A crystal with a target maximum zone-centre phonon frequency without LO shift from a set of crystals that contain tantalum

Among 12 crystals that contain tantalum, we search for one with a maximum zone-centre phonon frequency without LO shift of 225.24 cm⁻¹, within 20.00 cm⁻¹. Candidates are calculated one at a time with PET-OMAD-S in UPET.

Each candidate's volume per atom, as obtained in earlier calculations, is given in the table.

```
candidate   structure  volume per atom (Å³)
LiTaO3         P6_322                   9.8
TaNbBi2            Pc                  22.4
TaNb3V2N6       P-62m                  10.0
ScTaB4           Pmmm                   9.2
YTaS2            R-3m                  17.5
Zr2TiTaSi4       Pmmm                  16.2
TaNb2P3         P-6m2                  15.5
TaNb4CN4         Amm2                  10.8
Ta2NbCN2           Pm                  11.5
TaMoC2          P-3m1                  10.8
TaPdSi           Pnma                  14.7
TaW2Si3            Cm                  14.7
```

For crystals that contain tantalum, earlier results show that a larger volume per atom mostly goes with a lower maximum zone-centre phonon frequency without LO shift, and the choice of candidates follows this. Ta2NbCN2 comes first and gives 737.87 cm⁻¹. Since the value exceeds the target, TaNbBi2 follows, with a larger volume per atom (22.4 Å³) and a result of 219.19 cm⁻¹. The result meets the target of 225.24 cm⁻¹ within tolerance, and the search ends with this crystal after two runs.